**Screening crystals of space group P4/nmm that contain phosphorus for a chosen density**

The aim was to find, among 11 crystals of space group P4/nmm that contain phosphorus, one whose density is 3.68 g/cm³ to within 0.20 g/cm³. I used PBEsol in the unnamed plane-wave code and calculated one candidate at a time. For all candidates, the mean atomic mass was known beforehand. It is listed here.

```
candidate,mean atomic mass (u)
NaSnP,57.56
LiFeP,31.25
LaNiBP,59.85
NaHgP,84.85
LaZnPO,62.82
NaZnP,39.78
YCdPt2P,124.49
LaNiPO,61.14
NaMgP,26.09
LiSnP,52.21
TaSiP,80.00
```

Among crystals of space group P4/nmm that contain phosphorus, earlier results show that those with a higher mean atomic mass mostly have a higher density. I used this to guide the choice.

A first run for LaNiPO gives 6.33 g/cm³. Since the result is too high, the next candidate has a lower mean atomic mass. I chose NaMgP (26.09 u), which gives 2.05 g/cm³. A straight line through the last two results puts the target at a mean atomic mass of about 39.44 u. Of the remaining candidates, NaZnP comes nearest, at 39.78 u. It gives 3.60 g/cm³. So this is the crystal that the search was meant to find, reached after three runs.